What pressure puts the band gap of CdHgS2 (P3m1) at 1.925 eV? Within 0.009 eV is good enough. We try settings one by one with PBE0 in VASP 6.6.1. The geometries here were relaxed with PBEsol first. These calculations used them as they were. Runs are possible at 0, 2, 4 and 6 GPa. That's the full list.

Start with 2 GPa. It comes out at 1.996 eV.

The value is too high. To see which way it moves, we need a second run. At 4 GPa it's 2.054 eV.

Draw a straight line through the last two runs. It hits the target at about -0.4 GPa. The nearest setting we can use is 0 GPa. There we get 1.926 eV.

This one is within the tolerance. So we are finished. It took three runs.